Target: a change in volume per atom of −12.619 % for InGeSbTe4 (I-4m2), within 0.400 %. The setting varied is pressure, and each run uses PBEsol in CP2K. Calculations are restricted to 2, 4, 6 and 8 GPa, with no values in between.

Starting at 4 GPa gives −7.273 %. Too high, but a single run cannot show which way to go. A second run at 2 GPa gives −4.011 %. From the last two runs, a linear estimate places the target at roughly 7.3 GPa. The run at 8 GPa, the nearest setting, yields −12.402 %. The result is close enough to the target, and no further runs are needed.